Finding the biaxial strain in the (010) plane that gives Ga6SbAs2P3 (Cm) a target mean nearest-neighbour distance

We look for the biaxial strain in the (010) plane that brings the mean nearest-neighbour distance of Ga6SbAs2P3 (Cm) to 2.38 Å, with a tolerance of 0.01 Å. Each run uses MACE-MPA-0+D3(BJ) in MACE 0.3.16. You can run the calculation only at -1, 0, +1 and +2 %.

Run one uses 0 % and returns 2.40 Å. So far the result is too high. We know that stretching a crystal usually moves its atoms apart. This tells us which side to search, and the next run uses -1 %, which gives 2.38 Å. The value is within the tolerance, and the search ends after two runs.